In this example, the question is at which pressure the band gap of GeSnO4 (Cmmm) reaches 1.165 eV, within 0.020 eV. To answer it, we run calculations with LDA (VWN) in FLEUR. For the geometry, the structures were taken as relaxed earlier with PBEsol. For this question, the allowed settings are 0, 2.5, 5 and 7.5 GPa. A run at any other setting is not possible.

As a first run, we take 0 GPa. This gives 0.925 eV. At this point the search has one direction open: the first run used an end setting and its value was too low. So 2.5 GPa is next, and it gives 1.051 eV. From the last two runs, a linear estimate puts the target at roughly 4.8 GPa. We take 5 GPa, the nearest available setting, and obtain 1.176 eV. That is within the tolerance of the target, so the search is finished.